Target: Young's modulus of ZnS (zinc blende) equal to 49 GPa ± 2 GPa, varying the share of Zn replaced by Mg. Method: PBEsol, run in VASP. Only the settings 0, 25, 50, 75 and 100 % can be computed.

At 0 % the calculation yields 90 GPa.

An extreme setting was used first and gave a value above the target. The search is thus confined to the settings on the opposite side, of which 50 % is taken next. It yields 65 GPa.

Assuming a straight line through the last two results, the target lies near 82 %. The run is made at the closest available setting, 75 %, and gives 57 GPa.

A straight line through the two most recent runs puts the target at roughly 100 %. The next run uses 100 %, the closest possible setting, and yields 50 GPa.

The tolerance is met, and no further runs are needed. The search took four runs.